To find at which biaxial strain in the (001) plane the mean nearest-neighbour distance of TaSiSnC (Pmm2) comes to 2.1417 Å, within 0.0005 Å, we ran calculations with PBE in CP2K. Calculations can be run only at the following settings: -2.4, -1.6, -0.8 and 0 %.

The first run, at 0 %, gives 2.1479 Å.

So far the result is too high. It is known that stretching a crystal usually moves its atoms apart, and this points to -1.6 % as the next setting. That run gives 2.1414 Å.

With this result inside the tolerance, the search for 2.1417 Å is complete after two runs.

Interpolation between the runs puts the exact value of 2.1417 Å at about -1.526 %.